We calculate the effective electron mass of 13 crystals that contain arsenic one by one with PBE in GPAW until one reaches 0.26 mₑ within 0.02 mₑ. The table shows the minimum direct gap of every candidate, taken from earlier calculations.

```
candidate,minimum direct gap (eV)
SiAs2O7 (P6_3/m),2.896
Al4SbAs2P (Amm2),0.722
AlGaSbAs (Cm),0.357
Al2BAsP2 (I-4m2),0.827
Cs3KAg2As2 (Pm),0.905
OsAsP (Pmn2_1),1.019
BaCd2AsP (P4mm),0.476
LiGaAsCl (I2_12_12_1),1.212
AlIn2As2P (P3m1),0.348
SiSbAsO7 (P6_3),2.153
Tl3AsSe3 (R3m),0.851
Al5Sb2As3 (Imm2),0.847
AlBSbAs (P3m1),0.818
```

For crystals that contain arsenic, earlier results show that the effective electron mass mostly rises with the minimum direct gap, with a larger minimum direct gap giving a larger effective electron mass. This steers the search. We start with Al5Sb2As3, which gives 0.35 mₑ. The result is too high, so we move to a crystal with a smaller minimum direct gap: BaCd2AsP, with 0.476 eV. It gives 0.21 mₑ. The linear estimate through the last two points is a minimum direct gap of 0.609 eV. The nearest candidate still open is Al4SbAs2P, with 0.722 eV. The result is 0.14 mₑ. Against the rule of thumb, Al4SbAs2P takes us further from the target. The minimum direct gap is clearly not all that counts, and we go on. To bring the value up, we take Al2BAsP2, a crystal with a larger minimum direct gap of 0.827 eV. The result is 0.34 mₑ. Too high. We therefore turn to AlBSbAs, whose minimum direct gap is smaller at 0.818 eV, and obtain 0.26 mₑ. This crystal meets the criterion, and the search closes.